# Tuning AlSb (zinc blende) to a chosen minimum direct gap by varying the strain along [111] under uniaxial stress

For AlSb (zinc blende), we look for the strain along [111] under uniaxial stress at which the minimum direct gap comes to 1.907 eV within 0.005 eV. All runs use G0W0@PBE and are done in ABINIT. Before these calculations, all structures had been relaxed with PBE. Runs can be done at -3, -2, -1 and 0 %, but not at any setting in between or beyond.

The first run, at 0 %, gives 1.960 eV. The value from the first run, taken at one end of the settings, is too high. Settings on one side are all that is left to try. Next comes -1 %, giving 1.948 eV. The direction was right, but the step fell short. Continuing to -3 % gives 1.854 eV. Drawing a straight line through the last two points puts the target near -1.9 %, so we run at -2 %, the closest setting available, and get 1.910 eV. That falls close enough to 1.907 eV, and the search is done.

All runs from this study are collected in the following table, from first to last.

```
strain (%)	minimum direct gap (eV)
0	1.960
-1	1.948
-3	1.854
-2	1.910
```